# The transverse speed of sound of crystals that contain bismuth: a search for a wanted value

Among 11 crystals that contain bismuth, we look for one whose transverse speed of sound is 2.40 km/s, to within 0.05 km/s. Each candidate is calculated separately with PET-OMAD-S, using UPET. For reference, we list the volume per atom of each candidate. These values come from earlier calculations.

```
candidate    structure  volume per atom (Å³)
Lu2Pt2BiSb         R3m                 23.17
BiSb3Te4S2          Cm                 29.50
Au2SnBi          P-6m2                 23.86
PbBi            P4/mmm                 30.21
PtBiSe           P2_13                 22.28
CdSnBiP            R3m                 30.63
V4AgBiO12          P-1                 14.87
Y4Bi3As          Pm-3m                 28.73
Sc4Bi3Sb         Pm-3m                 25.67
NaBiS2            Cmmm                 23.36
TaNb3BiAsP2       Pmm2                 17.71
```

To choose among the candidates, we use a trend seen in earlier results for crystals that contain bismuth: those with a larger volume per atom mostly show a lower transverse speed of sound. The first candidate is PtBiSe, and its transverse speed of sound comes out as 1.71 km/s. This is too low, so we turn to a crystal with a smaller volume per atom: V4AgBiO12, whose volume per atom is 14.87 Å³. It gives 2.40 km/s. With this, the target of 2.40 km/s is met, and the search among the crystals ends.